### Biaxial strain in the (0001) plane as a means of adjusting the median optical transition energy of Ba2BiSbO6 (R-3)

Calculations with PBEsol in VASP were used to find the biaxial strain in the (0001) plane at which Ba2BiSbO6 (R-3) has a median optical transition energy of 6.720 eV, within 0.010 eV. Runs can be performed at -1, -0.5, 0, +0.5 and +1 %, and at no other setting.

The starting point was 0 %, which gave 6.669 eV. The value was too low, but one run cannot show the direction. We therefore ran a second calculation at +0.5 % and obtained 6.614 eV. The last two runs define a straight line that meets the target at roughly -0.46 %. The nearest setting we could use was -0.5 %, and it gave 6.725 eV. This lies within the tolerance of the target value. No further runs are needed.

The following table summarizes every run in the sequence in which it was carried out.

\begin{tabular}{lr}
\hline
strain (\%) & median optical transition energy (eV) \\
\hline
0 & 6.669 \\
0.5 & 6.614 \\
-0.5 & 6.725 \\
\hline
\end{tabular}